The task: find, among 15 crystals of space group P-6m2, a crystal whose mean nearest-neighbour distance is 2.1627 Å within 0.0300 Å. We run MACE-MPA-0 in MACE 0.3.16, one candidate at a time.

The mean atomic mass of each candidate is already known and listed here.

```
candidate  mean atomic mass (u)
Nb2VCN2                    46.1
Lu2ScAlO6                  51.8
InNi3Bi                   100.0
In2Ni3Ag                   85.6
TaPt4Ge                   172.3
TiGeO4                     30.7
Ti4AlCdC2                  44.4
WMo6C7                     60.3
Cr3Fe3Sn2                  70.1
TbCdAs                    115.4
Al6CuIr                    52.2
YGaIn2Te6                 115.4
YGaIn2O6                   48.4
Al2Ni7Ge2                  55.5
In2Ni3Pd                   85.4
```

For crystals of space group P-6m2, earlier results point to a pattern: when the mean atomic mass is higher, the mean nearest-neighbour distance is mostly larger as well. We choose candidates with that in mind.

Starting with TaPt4Ge, we get 2.6223 Å. That is too high, so the next pick has a lower mean atomic mass: TbCdAs, at 115.4 u. It gives 2.8478 Å. TbCdAs broke the pattern and moved away from the target. Mean atomic mass is only a guide, and we continue the search. Since that is too high, we choose TiGeO4, with a lower mean atomic mass of 30.7 u, and obtain 1.7589 Å. From the last two results, a straight line gives a mean atomic mass of about 62.1 u. Closest among the rest is WMo6C7 at 60.3 u, which gives 2.1875 Å. The search stops with this crystal, since it is the one we were looking for.